To find the biaxial strain in the (001) plane that brings the band gap of Mg2HgTe2Se (I-4m2) to 0.900 eV within 0.002 eV, runs with PBE in SIESTA 5.4.2 are made at several settings. Runs could be performed at 0, +1.2, +2.4 and +3.6 % and at no other settings.

The first run, at 0 %, gives 0.905 eV. With the first run placed at the extreme end of the range and its result too high, the search could only move in one direction. +2.4 % was therefore tried next, giving 0.899 eV. Since this is within the tolerance of the target value, the search was complete after two runs.